Among 12 crystals of space group R-3m, we seek one whose elastic constant C33 is 416 GPa within 20 GPa, calculating candidates one by one with PET-OMat-S in UPET.

The mean nearest-neighbour distance of every candidate is already known from previous calculations. The values are as follows.

| candidate | mean nearest-neighbour distance (Å) |
|---|---|
| ZnBe6Ni | 2.194 |
| TiNbCo4 | 2.475 |
| HfTi2V2N5 | 2.117 |
| CoPd2RuSi8 | 2.394 |
| Hf2WMo2C5 | 2.218 |
| InFe2Co4Si | 2.394 |
| ZnPdO2 | 1.969 |
| Nb3CrN4 | 2.162 |
| CoNi2Ru | 2.506 |
| Sn5Te3Se2 | 3.116 |
| ZrSn3Se8 | 2.739 |
| Ni2PtRu | 2.575 |

Among crystals of space group R-3m, a larger mean nearest-neighbour distance has generally gone together with a lower elastic constant C33 in earlier results. The search makes use of this.

1. The first candidate is Nb3CrN4, whose elastic constant C33 comes out at 329 GPa.
2. Being too low, the result points towards a smaller mean nearest-neighbour distance. The choice falls on ZnPdO2 (1.969 Å), which gives 470 GPa.
3. A straight line through the last two results puts the target at a mean nearest-neighbour distance of about 2.043 Å. Of the remaining candidates, HfTi2V2N5 comes nearest (2.117 Å), and it gives 419 GPa.

The result agrees with the target of 416 GPa to within the tolerance, so this crystal is the one required.